## Finding the share of I replaced by Cl at which CuI (zinc blende) reaches a target lattice parameter a

At which share of I replaced by Cl does the lattice parameter a of CuI (zinc blende) reach 5.3559 Å, within 0.0300 Å? Calculations with LDA in SIESTA 5.4.2 answer this. Calculations can be done at 0, 25, 75 and 100 % and at no other setting.

A first calculation at 100 % yields 5.2549 Å.

A value that is too low at the outermost setting leaves a single direction open. The search therefore continues with 25 % and obtains 5.7750 Å.

A straight line through the two latest results crosses the target near 85 %. The closest available setting is 75 %, and it yields 5.4250 Å.

No available setting meets the target. The target of 5.3559 Å falls between the results of the neighbours 75 % and 100 %, neither of which is close enough, and the nearer one is 75 % at 5.4250 Å. Linear interpolation places the target at about 85 %.